### Biaxial strain in the (111) plane as a handle on the phonon-limited resistivity at 300 K of Ca (fcc)

For Ca (fcc), the task is to tune the biaxial strain in the (111) plane until the phonon-limited resistivity at 300 K is 10.4 μΩ cm to within 0.1 μΩ cm. The calculations were done with PBEsol in the unnamed plane-wave code. For reference, the setup only allows runs at -1, 0, +1 and +2 %.

The first setting tried is +1 %, which gives 9.2 μΩ cm.

Too low. With only one point it isn't clear which way to move, so I tried 0 % next and got 9.7 μΩ cm.

Going by a straight line through the previous two points, the target should be near -1.4 %. At -1 %, the nearest setting on offer, the result is 10.3 μΩ cm.

That's within the tolerance, so the search is done.